The task is to find the pressure at which Si2Ge (Imma) has a minimum direct gap of 0.807 eV, within 0.005 eV. The runs use LDA in VASP. Only the following settings are available: 0, 1.5, 3, 4.5 and 6 GPa.

A first calculation at 0 GPa yields 0.831 eV.

At the outermost setting the value was already too high. The remaining settings therefore all lie on one side, and 1.5 GPa comes next, giving 0.806 eV. That result is close enough to the target of 0.807 eV, and the search stops after two runs.